A target change in volume per atom among point defects in crystals that contain niobium

Which of 11 point defects in crystals that contain niobium has a change in volume per atom of 0.91 %, within 0.10 %? To find out, we calculate the change in volume per atom with rev-vdW-DF2 in VASP 6.6.1 for one candidate after another.

Earlier calculations give the distance to the site's neighbours for every candidate, as shown in the following table.

```
candidate	crystal structure	defect	mean distance to neighbours (Å)
NbMoTe2Se2	P3m1	Al-doped, cell of 24 atoms	2.763
NbW3SeS7	P3m1	As-doped, cell of 36 atoms	2.672
NbWSe4	P-3m1	25% Bi	2.964
NbW2SnS8	P-6m2	Se-doped, cell of 36 atoms	2.603
NbMo3Se4S4	Pm	25% Sb	2.916
NbFeSe4	P-6m2	Ni-doped, cell of 24 atoms	2.423
NbSeS	P-3m1	W-doped, cell of 24 atoms	2.499
NbWMo2S8	Pmm2	V-doped, cell of 24 atoms	2.372
TiNb2C3	P-3m1	16.7% N	2.232
NbCl3O	P-42_1m	25% N	1.971
NbMoSe2S2	P-6m2	Cr-doped, cell of 24 atoms	2.464
```

Earlier results for point defects in crystals that contain niobium show that those with a larger distance to the site's neighbours mostly have a larger change in volume per atom. This guides the choice of the next candidate.

1. For the first candidate, Cr-doped NbMoSe2S2, the change in volume per atom comes out as -1.00 %.
2. The value lies below the target. The next candidate, NbMo3Se4S4 with 25% Sb, has a larger distance to the site's neighbours of 2.916 Å and yields 3.27 %.
3. The last two results, joined by a straight line, suggest a distance to the site's neighbours of about 2.666 Å. Among those left, As-doped NbW3SeS7 (2.672 Å) is closest. The result is 0.54 %.
4. A linear estimate from the last two results points to a distance to the site's neighbours of about 2.705 Å. The closest candidate left is Al-doped NbMoTe2Se2, at 2.763 Å. It gives 2.72 %.

The search ends here without a match. Judging by the results so far and the rule that guided the search, the crystal we are looking for should have a distance to the site's neighbours between 2.672 Å and 2.763 Å, but none of the candidates not yet computed falls in that range. The closest result came from As-doped NbW3SeS7, at 0.54 %.